Search over pressure for the wanted volume per atom of ZrSi3O8 (R3m)

This part of the work searches over pressure for ZrSi3O8 (R3m) until its volume per atom matches 20.171 Å³ to within 0.020 Å³, using rigid-ion Morse calculations in LAMMPS. Runs are only possible at 0, 0.5, 1, 1.5 and 2 GPa.

We started at 2 GPa and got 20.095 Å³. Our current value is too low, and pressure lowers the volume per atom. That tells us which side to search, so the next setting was 1.5 GPa, giving 20.184 Å³. This is close enough to the target of 20.171 Å³, and we stop after two runs.